Matching a wanted density within crystals of two elements

Out of 9 crystals of two elements, which has a density of 3.9 g/cm³, within 0.3 g/cm³? I computed candidates one after another with MACE-MPA-0 in MACE.

Candidates and their known mean atomic mass:

```
candidate    structure  mean atomic mass (u)
Li3Mg2            C2/m                 13.89
CoRh              Amm2                 80.92
SiGe                Pm                 50.36
NiCu           WC type                 61.12
RhRu5             Pmm2                101.38
GeC                R3m                 42.32
VAl3            I4/mmm                 32.97
AgTe       zinc blende                117.73
Zr5Sn3        P6_3/mcm                101.53
```

Among crystals of two elements, those with a higher mean atomic mass have mostly had a higher density in earlier results. That guides which candidate to try.

First up: CoRh, giving 10.5 g/cm³. Since the value is too high, the next candidate is Li3Mg2, whose mean atomic mass is lower (13.89 u). Result: 1.1 g/cm³. Joining the last two results by a straight line, the target falls at a mean atomic mass of about 33.86 u. Next is VAl3, at 32.97 u: 3.8 g/cm³. This crystal fits, so the search stops.